We look for the biaxial strain in the (001) plane at which GaPSe4 (I-4) has a band gap of 1.391 eV. A deviation of up to 0.005 eV is accepted. The calculations use PBE in Quantum ESPRESSO 7.5. The available settings are limited to -3.6, -2.4, -1.2 and 0 %.

We begin with a run at -3.6 %. This gives 1.358 eV.
The first run was made at a setting at one end of the range, and its value was too low, so only settings on one side remain. The next run therefore uses -2.4 %, which gives 1.388 eV.
This value is close enough to 1.391 eV. The search ends after two runs.